The aim was to find the share of Li replaced by Na at which the lattice parameter a of Li4VInO6 (Cm) reached 6.28 Å, within 0.04 Å. This was determined by calculations with PET-OMAD-S+D3(BJ) in UPET. Calculations could be carried out only at 0, 25, 50, 75 and 100 %.

At 0 %, the starting point, the result was 5.53 Å. The value from the first run was too low, and that run had already used a setting at the limit of the range. This left settings on one side only. The run with 50 % gave 6.02 Å. A linear estimate from the last two runs gave about 77 %, and the calculation was therefore made at 75 %, the nearest setting, yielding 6.11 Å. The last step had gone the right way but not far enough, so the next run was made further on, at 100 %. It gave 6.30 Å. The result lay within the tolerance around the target of 6.28 Å, so no further run was made. Interpolating between the runs, exactly 6.28 Å would have been reached at about 97.4 %.